### Finding the thickness of a film with (010) faces that gives AlBN2 (Cm) a chosen surface energy

We look for the thickness of a film with (010) faces at which AlBN2 (Cm) has a surface energy of 1.63 J/m². A result within 0.03 J/m² of this counts as a match. All runs use PBEsol in Quantum ESPRESSO 7.5. Before we look for an answer, keep in mind that calculations can only be run at a fixed set of settings, namely 4.1, 5.4, 6.8 and 8.2 Å.

As a starting point we choose 6.8 Å, and the calculation gives 1.56 J/m². The result is lower than we want, but one run cannot tell us the direction to take. We therefore make a second run at 8.2 Å, which gives 1.51 J/m². The value got worse, which means we went in the wrong direction. We next run at 4.1 Å, on the opposite side, and get 2.07 J/m². The target lies between the results at 4.1 Å and 6.8 Å, so the next run is at 5.4 Å, which lies between them. It gives 1.64 J/m². That result lies within the tolerance, and we can stop here. The search took four runs.